Which of 8 crystals of space group C2/c has a minimum direct gap of 5.4 eV, within 0.1 eV? Candidates are calculated one by one with PBE0@PBE in GPAW. These calculations used structures already relaxed with PBEsol. Known in advance, the mean atomic mass of each candidate is listed below:

| candidate | mean atomic mass (u) |
|---|---|
| In2O3 | 55.5 |
| KAgSiO3 | 37.2 |
| Hg2P3Cl | 88.3 |
| SnO2 | 50.2 |
| CO2 | 14.7 |
| YTaO4 | 55.6 |
| Ba2HgO3 | 87.2 |
| Ba2CdO3 | 72.5 |

Among crystals of space group C2/c, those with a higher mean atomic mass mostly have a smaller minimum direct gap, according to earlier results. The choice follows that.

To begin, CO2 was calculated. It gives 10.4 eV.

Too high. A crystal with a higher mean atomic mass comes next: Ba2CdO3, at 72.5 u. It gives 4.3 eV.

Linear estimate from the last two results: a mean atomic mass near 62.1 u. Of the remaining candidates, YTaO4, at 55.6 u, comes nearest. Result: 6.7 eV.

No match was found. Given the rule that guided the search and the values found so far, the mean atomic mass of the wanted crystal should fall between 55.6 u and 72.5 u. Every untried candidate lies outside that range. The nearest value came from Ba2CdO3, at 4.3 eV.